Searching crystals that contain antimony for a given band gap

This search goes through 11 crystals that contain antimony for a band gap of 1.382 eV, within 0.060 eV. HSE06 calculations in PySCF treat one candidate at a time. The structures used here are PBEsol relaxations.

Known mean atomic mass of the candidates:

```
candidate   structure  mean atomic mass (u)
Ga4SbAs3        P-43m                  78.2
GaTlSb2         P-4m2                 129.4
In4SbAs3        P-43m                 100.7
AlB3Sb3As         R3m                  62.5
KHgSb        P6_3/mmc                 120.5
AlGaSbP          P3m1                  62.4
Al4SbAs3        P-43m                  56.8
Al4Sb3As        P-43m                  68.5
AlGaIn2Sb4         Cm                 101.7
GaSb         wurtzite                  95.7
B4SbAs3         P-43m                  48.7
```

Among crystals that contain antimony, a higher mean atomic mass has mostly gone with a smaller band gap in earlier results. The choice follows this trend. For GaTlSb2, the first candidate, the band gap comes out as 0.000 eV. Below the target. Al4Sb3As has a lower mean atomic mass, 68.5 u, and gives 1.357 eV. This is the crystal that was looked for, so the search ends.